Screening crystals of three elements by minimum optical phonon frequency

Among 12 crystals of three elements, which one reaches a minimum optical phonon frequency of 201 cm⁻¹ within 7 cm⁻¹? The minimum optical phonon frequency is calculated for a single candidate at a time, using GFN1-xTB in tblite.

The table below gives the bulk modulus for each candidate, as obtained in earlier calculations.

| candidate | bulk modulus (GPa) |
|---|---|
| TaMo3S8 (P-6m2) | 56 |
| B4PN3 (P-43m) | 293 |
| AlGa5As6 (C222) | 52 |
| Al2AsP (Pm) | 69 |
| In3TlAs4 (P3m1) | 49 |
| B2AsN (P3m1) | 231 |
| In5As2P3 (Imm2) | 61 |
| Ga5InAs6 (R3) | 59 |
| TaSi5Ge6 (C2) | 77 |
| Si5SnC4 (R3m) | 173 |
| B4BiP3 (Amm2) | 139 |
| Al4As3P (I-42m) | 68 |

Previous results for crystals of three elements point to a simple trend, in which those with a higher bulk modulus mostly also have a higher minimum optical phonon frequency. The choice of candidates follows this trend.

The first candidate is TaSi5Ge6, and its minimum optical phonon frequency comes out as 50 cm⁻¹. That is too low, so next comes a crystal with a higher bulk modulus: Si5SnC4, whose bulk modulus is 173 GPa. It gives 73 cm⁻¹. Since this falls short, the next candidate should have a higher bulk modulus. We take B2AsN, with 231 GPa, and get 202 cm⁻¹. Its value matches the target of 201 cm⁻¹ within the tolerance, so this is the crystal the search was meant to find.